For Al3Ga3In2N8 (Pm), the question is which biaxial strain in the (100) plane gives a strain normal to the plane of 0.37 %, with a tolerance of 0.08 %. The runs use PBEsol in VASP. Calculations are available only at -1, -0.5, +0.5 and +1 %.

Starting at +1 %, the result is -0.84 %. So far the value is too low. It is known that a crystal that is stretched in a plane usually gets thinner across it, and this points to -0.5 % as the next setting. The calculation there gives 0.42 %. That is close enough to the target of 0.37 %, and the search stops here.